**Screening of crystals of the NiAs type by volume per atom**

To identify which of 13 crystals of the NiAs type had a volume per atom of 18.57 Å³ within 0.70 Å³, the candidates were calculated individually with PBEsol in VASP. Values of the mean atomic mass, already known for every candidate, are given in the table below.

| candidate | mean atomic mass (u) |
|---|---|
| YN | 51.5 |
| CaSe | 59.5 |
| KF | 29.0 |
| CuI | 95.2 |
| BP | 20.9 |
| LaI | 132.9 |
| BaO | 76.7 |
| CuSn | 91.1 |
| AlN | 20.5 |
| MoS | 64.0 |
| BN | 12.4 |
| GaN | 41.9 |
| NaCl | 29.2 |

Among crystals of the NiAs type, a higher mean atomic mass had been found mostly to go with a larger volume per atom in earlier results. The search made use of this trend. Starting with NaCl, the calculation gave 22.08 Å³. The value lay above the target, so the search moved to a lower mean atomic mass. For BN, with 12.4 u, the calculation gave 5.35 Å³. A straight line through the last two results put the target at a mean atomic mass of about 25.7 u. Of the candidates left, KF came nearest, at 29.0 u, and it gave 18.71 Å³. This crystal satisfied the requirement of 18.57 Å³, and the search closed after three runs.